**Searching among crystals that contain zinc for a chosen formation energy**

Suppose we need a crystal with a formation energy of -3.21 eV/atom, within 0.05 eV/atom, from a set of 12 crystals that contain zinc. Calculations with PET-MAD-S 1.6 in UPET are done for one candidate after another. We already know the mean atomic mass of every candidate, as the table below shows.

```
candidate      structure  mean atomic mass (u)
MgZnF4              Cmmm                  27.6
Mg4Zn2CdHgS8          Cm                  49.8
Cu2ZnSnS4           Ama2                  54.9
Zn3Cd4HgSe8           Cm                  92.4
ZrZn3         Cu3Au type                  71.8
Mg3ZnSe2S2            Pm                  45.0
ZnSn3Te4           Pm-3m                 116.5
Zn3AsP              Cmme                  60.4
Zn6Te5Se           P-3m1                  92.4
HfZn3AlGa2          C2/m                  77.3
MgZn3Pb2S6        P4/mmm                  68.9
ZnAlGaSe4            I-4                  68.3
```

Since earlier results for crystals that contain zinc show that a higher mean atomic mass mostly goes with a higher formation energy, this trend serves as a guide in the search. The first candidate is ZnSn3Te4, and its formation energy comes out as -0.23 eV/atom. Since the result is too high, we move to MgZnF4, whose mean atomic mass of 27.6 u is lower. Its result is -3.24 eV/atom. It matches the target of -3.21 eV/atom, and the search stops with this crystal.